I tried to identify which of 11 crystals that contain lithium has a volume per atom matching 26.10 Å³ within 0.60 Å³. For this I ran LDA calculations in VASP, one candidate at a time.

Before calculating anything, I listed the known mean atomic mass of every candidate.

```
candidate                   mean atomic mass (u)
LiW (Fd-3m)                                   95
LiLaSe3 (cubic perovskite)                    77
LiMg (Pmma)                                   16
LiH (P-3m1)                                    4
Li2RuN2 (P-3m1)                               29
LiBi (P6_3/mmc)                              108
LiMg (CsCl type)                              16
LiH (P6_3/mmc)                                 4
LiRh (WC type)                                55
LiCd3 (Fm-3m)                                 86
LiBr2 (Ibam)                                  56
```

My choice was guided by a trend in earlier results for crystals that contain lithium: those with a higher mean atomic mass mostly also have a larger volume per atom.

For LiCd3, the first candidate, I got a volume per atom of 18.08 Å³. Because the result was too low, I looked for a higher mean atomic mass and chose LiBi at 108 u. I got 26.28 Å³. This crystal matches the target of 26.10 Å³ within the tolerance, which ended my search.